Screening crystals that contain tantalum for a chosen volume per atom

Goal: find, among 14 crystals that contain tantalum, one with a volume per atom of 9.2 Å³ (±0.5 Å³). Each candidate is calculated in turn with PBE in the unnamed plane-wave code. The mean atomic mass is already known for each candidate:

```
candidate   structure  mean atomic mass (u)
TiTa5N6        P4/mmm                    86
TaAl3N4        P4/mmm                    40
TaRu4        P6_3/mmc                   117
TaF4            Im-3m                    51
TaSi        NiAs type                   105
CsTaSb2      P6_3/mmc                   139
ZrTa3      Cu3Au type                   159
TaWSi4         P4/mmm                    80
Ta3Br2           R-3c                   141
Ta3N            P-62m                   139
Li2TaO3          P4mm                    40
CsTaS2          P-6m2                    94
Ta4H3           I-43d                   104
TaNb2N3        P6/mmm                    68
```

Going by past results for crystals that contain tantalum, those with a higher mean atomic mass mostly show a larger volume per atom, and the candidate is chosen accordingly.

1. First up: TaWSi4, giving 14.2 Å³.
2. Too high. A lower mean atomic mass should help, so TaF4 (51 u) comes next and yields 11.3 Å³.
3. Above the target. A lower mean atomic mass is tried with TaAl3N4 (40 u), which gives 9.3 Å³.

That is the one, so no further candidates need to be checked.